Which of the crystals that contain sulfur has the wanted density?

Using r2SCAN+rVV10 in the unnamed code, we calculate the density of 8 crystals that contain sulfur one at a time until one reaches 6.135 g/cm³, within 0.100 g/cm³. Below we list the mean atomic mass of the candidates, known beforehand.

| candidate | structure | mean atomic mass (u) |
|---|---|---|
| ZnPbS2 | P3m1 | 84.17 |
| HfS2 | R-3m | 80.87 |
| MgZnSeS | P3m1 | 50.18 |
| Mo4Te5S3 | Cm | 93.17 |
| CdS | wurtzite | 72.23 |
| Nb4Te5S3 | Cm | 92.15 |
| AlBCS | P3m1 | 20.47 |
| HfTi2GeS8 | Pmm2 | 50.28 |

The choice follows a trend seen in earlier results for crystals that contain sulfur. Those with a higher mean atomic mass mostly have a higher density.

We begin the search with HfTi2GeS8 and obtain 3.916 g/cm³. The value is too low. Next comes Nb4Te5S3, whose mean atomic mass of 92.15 u is higher, and it gives 6.194 g/cm³. So this is the crystal we want. The search takes two runs in total.